Finding the share of P replaced by Te that gives Al2GaAs2P (Cm) a chosen lattice parameter a

We want to know the share of P replaced by Te at which Al2GaAs2P (Cm) has a lattice parameter a of 13.188 Å, to within 0.006 Å. The runs below were done with PET-OMAD-S in UPET 0.3.1. Results can be looked up for the settings 0, 11.11, 16.67 and 25 %, but not for any intermediate setting.

At 16.67 %, the first run gives 13.216 Å.

That is too high, and one run alone does not show which way to go, so a second run is made at 11.11 %. It gives 13.188 Å. This is within the tolerance, so the search stops here.